For 11 crystals that contain hafnium, the band gap is computed one by one with HSE06@PBE using GPAW 26.7.0, until a value of 5.40 eV within 0.10 eV is found. The calculations were performed on structures previously relaxed at the PBE+D3(BJ) level. For each candidate, the mean atomic mass is available in advance, as shown below.

| candidate | mean atomic mass (u) |
|---|---|
| HfCl4 (P2/c) | 64 |
| ZrHfSe2S2 (Cm) | 82 |
| Hf4PtSe2S8 (Cm) | 88 |
| ZrHfS4 (P2_1/m) | 66 |
| HfSnS4 (P3m1) | 71 |
| Hf2PtSnS8 (P2/m) | 77 |
| ZrHfBr2Cl6 (P1) | 64 |
| ZrHfSnSe6 (P3m1) | 96 |
| Zr2Hf3S10 (P-3m1) | 69 |
| HfS2 (CdI2 type) | 81 |
| Zr2Hf2Se5S3 (P3m1) | 86 |

The choice is guided by earlier results for crystals that contain hafnium, in which the band gap is mostly smaller where the mean atomic mass is higher.

A first calculation is made for HfS2, giving 1.73 eV. Since the result is too low, a lower mean atomic mass is required. The candidate HfCl4 (64 u) gives 5.37 eV. The crystal looked for is thus identified, its result matching the target of 5.40 eV.